**Finding a target minimum optical phonon frequency within crystals of space group P-6m2 that contain tantalum**

Using MACE-MPA-0 in MACE 0.3.16, I calculate the minimum optical phonon frequency of 12 crystals of space group P-6m2 that contain tantalum one at a time until one gives 69.1 cm⁻¹ within 4.0 cm⁻¹. For each candidate, the mean nearest-neighbour distance is available from earlier calculations:

```
candidate  mean nearest-neighbour distance (Å)
TaVN2                                   2.1416
HfTaC2                                  2.1665
TaNbP2                                  2.5155
ScTaNO                                  2.1896
ZrTa8AlC6                               2.2919
TaNb4C2N3                               2.2398
Ca3TaAs2C                               2.6258
Ta2AsP                                  2.5511
TaW4C5                                  2.1953
ScTaBO                                  2.2333
TaCrC2                                  2.0402
NaMg14Ta                                3.0895
```

Among crystals of space group P-6m2 that contain tantalum, those with a larger mean nearest-neighbour distance have mostly shown a lower minimum optical phonon frequency in earlier results. I relied on this when selecting candidates.

1. Starting with ZrTa8AlC6, I obtain a minimum optical phonon frequency of 27.5 cm⁻¹.
2. That is too low, so I take a crystal with a smaller mean nearest-neighbour distance next: TaCrC2, with 2.0402 Å. It gives 149.8 cm⁻¹.
3. The last two results, joined by a straight line, suggest a mean nearest-neighbour distance of about 2.2063 Å. I take TaW4C5 (2.1953 Å) as the nearest candidate left and get 75.3 cm⁻¹.
4. To bring the value down, I pick TaNb4C2N3, with a larger mean nearest-neighbour distance (2.2398 Å), and get 65.3 cm⁻¹.

It matches the target of 69.1 cm⁻¹, so the search ends with this crystal.